WMoSe2S2 (P-6m2): band gap against strain along [1-100] under uniaxial stress

Which strain along [1-100] under uniaxial stress brings the band gap of WMoSe2S2 (P-6m2) to 0.57 eV? We accept results within 0.01 eV. Each run is done with VASP 6.6.1 at the r2SCAN+rVV10 level. The geometries come from an earlier relaxation with PBE+D3(BJ). The list of possible settings is fixed: -1, -0.5, 0, +0.5 and +1 %. Runs at other settings are not possible.

We start at 0 %. The result is 0.65 eV.
The value is above the target. To find the direction, a second run is made at -0.5 %. The result is 0.69 eV.
Drawing a straight line through the last two results gives about +1.00 %. The next run is at +1 %, the nearest option. The result is 0.57 eV.
This value is close enough to the target of 0.57 eV. The search took three runs.